# Volume per atom of CuSn (NiAs type) as a function of pressure

Which pressure gives CuSn (NiAs type) a volume per atom of 18.791 Å³, within 0.060 Å³? This is found by calculation, with SevenNet-l3i5 in SevenNet. The choice is restricted to 0, 2, 4 and 6 GPa.

At 0 GPa, the first calculation gives 19.297 Å³. So far the result is too high. It is known that pressure lowers the volume per atom. The search therefore moves to 4 GPa, which gives 18.396 Å³. Drawing a straight line through the last two results puts the target near 2.2 GPa. At 2 GPa, the nearest available, the value is 18.816 Å³. That meets the target of 18.791 Å³ within the tolerance, so no further runs are needed.

Each run is listed below in the order it was done.

| pressure (GPa) | volume per atom (Å³) |
|---|---|
| 0 | 19.297 |
| 4 | 18.396 |
| 2 | 18.816 |